At which biaxial strain in the (100) plane does the density of NbVO4 (I-4m2) come to 4.934 g/cm³, within 0.004 g/cm³? Calculations with LDA, run in SIESTA, are used to find out. Runs can be carried out at -0.5, 0, +0.5 and +1 %, and nowhere in between.

At 0 %, the first calculation gives 4.947 g/cm³. At this stage the result is too high. It is known that stretching a crystal usually lowers its density, so the search moved to +0.5 %, which gave 4.925 g/cm³. No setting meets the tolerance. The target of 4.934 g/cm³ lies between the results for the neighbouring settings 0 % and +0.5 %, but neither is close enough. The nearer is +0.5 %, with 4.925 g/cm³, and a straight line between the two results reaches the target at about +0.30 %.